The lattice parameter a of La2SO2 (P-3m1) as a function of pressure

The question is this. At which pressure does the lattice parameter a of La2SO2 (P-3m1) reach 4.0062 Å, within 0.0040 Å? We answer it with calculations using PET-OMat-S+D3(BJ) in UPET 0.3.1. The choice is restricted. Runs are possible at 0, 2, 4, 6 and 8 GPa, and not at values in between.

Our first run is at 6 GPa. It yields 3.9665 Å.

Here the result is too low. Since pressure usually shortens the lattice parameters, we can tell where to look rather than guess. The next run uses 2 GPa, and it yields 4.0068 Å. The result lies within the tolerance, so no further runs are needed.